## Band gap of HfAsI (P3m1) as a function of biaxial strain in the (0001) plane

Calculations with ABINIT at the G0W0@PBE level are used to find the biaxial strain in the (0001) plane at which HfAsI (P3m1) has a band gap of 1.80 eV ± 0.02 eV. The calculations use structures previously relaxed with PBE+D3(BJ). The data set contains runs at -2, -1, 0 and +1 % and at no other settings.

Starting value: 1.45 eV at −2 %. Result of the first run, at an extreme setting: too low. Settings on one side are therefore excluded, and −1 % is run next. It gives 1.59 eV. The last step moved in the right direction but not far enough. The next run, at +1 %, gives 1.79 eV. The result matches 1.80 eV within the tolerance. The search ends after three runs.

For reference, the complete list of runs follows, ordered by time of execution.

<table>
<tr><th>strain (%)</th><th>band gap (eV)</th></tr>
<tr><td>−2</td><td>1.45</td></tr>
<tr><td>−1</td><td>1.59</td></tr>
<tr><td>1</td><td>1.79</td></tr>
</table>